## Matching a wanted elastic constant C11 within a set of crystals of space group P-6m2 that contain sulfur

Which of these 10 crystals of space group P-6m2 that contain sulfur has an elastic constant C11 of 206.3 GPa, within 6.0 GPa? To find out, we calculate the elastic constant C11 candidate by candidate, with PBE+D3(BJ) in the unnamed plane-wave code. For reference, we list the formation energy of each candidate. These values come from earlier calculations.

```
candidate  formation energy (eV/atom)
MoSeS                           −0.84
In2SeS                          −0.53
TaMoSe2S2                       −0.94
Ga2SeS                          −0.64
WMoS4                           −0.99
TaMoS4                          −1.08
HfMoS4                          −1.17
CrMoS4                          −0.91
WMoS2O2                         −1.29
Al2SeS                          −0.78
```

Among crystals of space group P-6m2 that contain sulfur, a higher formation energy has mostly gone together with a lower elastic constant C11 in earlier results. This helps us decide which candidate to try next.

We start the search with WMoS4 and obtain 241.9 GPa.

That lies above the target, so we look for a higher formation energy. The choice is MoSeS, whose formation energy is −0.84 eV/atom, and the result is 208.5 GPa.

MoSeS meets the target with 208.5 GPa, against 206.3 GPa, after two runs.